Among 8 crystals that contain magnesium, a crystal is sought whose band gap equals 4.31 eV, within 0.10 eV. Each candidate is calculated in turn with PBE0 in Quantum ESPRESSO 7.5. The crystal structures were relaxed beforehand with r2SCAN. For all candidates, the mean atomic mass is known already, as listed here.

| candidate | structure | mean atomic mass (u) |
|---|---|---|
| MgH2 | rutile | 8.77 |
| Mg2FeH6 | Fm-3m | 12.28 |
| MgV2ZnF10 | C2 | 27.25 |
| MgB2H8 | P4_2nm | 4.91 |
| MgScS2I | I-4m2 | 52.06 |
| MgZnFe2F10 | C2 | 27.95 |
| MgZnCo2F10 | C2 | 28.40 |
| MgCdB4H16 | Cmm2 | 8.91 |

Earlier results for crystals that contain magnesium show that those with a higher mean atomic mass mostly have a smaller band gap, and this guides the choice.

The first candidate is MgCdB4H16, with a calculated band gap of 6.55 eV. The value is above the target. Moving to a higher mean atomic mass, the search turns to MgZnFe2F10 (27.95 u), which gives 5.24 eV. This is too high, so a crystal with a higher mean atomic mass comes next: MgZnCo2F10, whose mean atomic mass is 28.40 u. It gives 4.28 eV. With this value inside the tolerance, the search is complete after three runs.